Calculations with PBEsol in SIESTA were made, one candidate at a time, to find which of 15 films that contain gallium had an ionisation energy of 5.305 eV within 0.050 eV. Relaxation of the structures had been done with PBE, ahead of the calculations listed here.

The candidates, with their band gap from earlier calculations, were as follows.

| candidate | crystal structure | film | band gap (eV) |
|---|---|---|---|
| GaAs(110) | zinc blende | 16.3 Å | 0.7 |
| Al2GaIn2P5(010) | Cm | 4.0 Å | 2.0 |
| Ga2PN(11-20) | P3m1 | 5.3 Å | 1.0 |
| Al2Ga2SiO8(001) | C2/m | 22.5 Å | 1.6 |
| Al2Ga3SbAs4(010) | Imm2 | 8.3 Å | 0.8 |
| GaInO3(0001) | R-3 | 4.8 Å | 1.3 |
| Ga4As3P(11-20) | R3m | 6.0 Å | 0.4 |
| Ga3AlAs4(11-20) | P3m1 | 6.1 Å | 0.9 |
| GaN(110) | zinc blende | 8.0 Å | 1.4 |
| AlGa2As3(11-20) | P3m1 | 6.1 Å | 0.3 |
| Ga3AlN4(11-20) | P3m1 | 8.0 Å | 1.8 |
| Ga2S3(010) | Cc | 13.1 Å | 1.7 |
| GaInN2(110) | I-42d | 5.1 Å | 0.6 |
| AlGaAsN(11-20) | R3m | 3.5 Å | 2.2 |
| GaP(110) | zinc blende | 15.6 Å | 1.1 |

The candidates were ordered using earlier results for films that contain gallium: in those, a larger band gap mostly meant a higher ionisation energy.

The first candidate was Al2Ga3SbAs4(010), with an ionisation energy of 4.794 eV. Being too low, the result pointed to a larger band gap. GaN(110) (1.4 eV) was calculated next and gave 5.671 eV. A straight line through the last two results put the target at a band gap of about 1.1 eV. Of the candidates left, GaP(110) came nearest, at 1.1 eV, and gave 5.165 eV. A linear estimate from the last two results pointed to a band gap of about 1.2 eV. The nearest remaining candidate was GaInO3(0001) (1.3 eV), which gave 5.305 eV. This one fell within the tolerance and was taken as the result of the search for 5.305 eV.